### Si7PbC8 (P3m1): pressure required for a target mean nearest-neighbour distance

At which pressure does the mean nearest-neighbour distance of Si7PbC8 (P3m1) come to 1.8891 Å, within 0.0020 Å? This is determined with LDA in VASP. Calculations are available only at 0, 4, 8, 12 and 16 GPa.

Starting at 12 GPa, the result is 1.8595 Å. The current value is too low, and pressure usually brings the atoms closer together. Accordingly, 8 GPa is tried next and yields 1.8686 Å. From a straight line through the last two results, the target lies at about -1.0 GPa. We run at 0 GPa, the nearest setting available, and obtain 1.8892 Å. The result matches the target of 1.8891 Å within tolerance, and no further runs are needed.

The following table collects all runs from the preceding description, in the order in which they were made.

```
pressure (GPa)	mean nearest-neighbour distance (Å)
12	1.8595
8	1.8686
0	1.8892
```